We look among 12 crystals of space group R3m for one with a density of 6.9 g/cm³, to within 0.2 g/cm³. Each candidate is calculated separately with LDA in CP2K 2026.2. The candidates and their known mean atomic mass are listed below.

```
candidate,mean atomic mass (u)
CaZnSeS,54.1
SiSn,73.4
Al2SbP,51.7
AlBN2,16.5
Sc2TeSe2,75.1
AlBSb2,70.3
CdTe2C,94.9
MoTeSe,100.8
NiCu2Ag3Bi2,115.9
AsP,52.9
MnCdS2,57.9
KTiPBr,49.5
```

Earlier results for crystals of space group R3m show that those with a higher mean atomic mass mostly have a higher density. We use this to guide the choice of the next candidate.

Starting with AsP, we obtain 4.9 g/cm³.

To bring the value up toward the target, we try a higher mean atomic mass. Sc2TeSe2, at 75.1 u, gives 5.2 g/cm³.

The result falls short, so we pick CdTe2C, with a higher mean atomic mass of 94.9 u. Its result is 6.8 g/cm³.

This crystal meets the target of 6.9 g/cm³ within the tolerance, so it is the one we were looking for, found after three runs.